The task is to find the biaxial strain in the (001) plane at which the maximum atomic spin moment of Ba2TaRuO6 (P4/mmm) reaches 0.914 μB, within 0.009 μB. Each run is a PBE calculation in VASP. Runs are available only at the following settings: 0, +1, +2 and +3 %.

The initial run is made at +1 % and gives 0.853 μB.

Too low, but a single run cannot show which way to move. The second run, at +3 %, yields 0.940 μB.

The linear estimate from the last two runs is about +2.4 %. The run at +2 %, the closest available setting, gives 0.914 μB.

The target of 0.914 μB is met within the tolerance after three runs.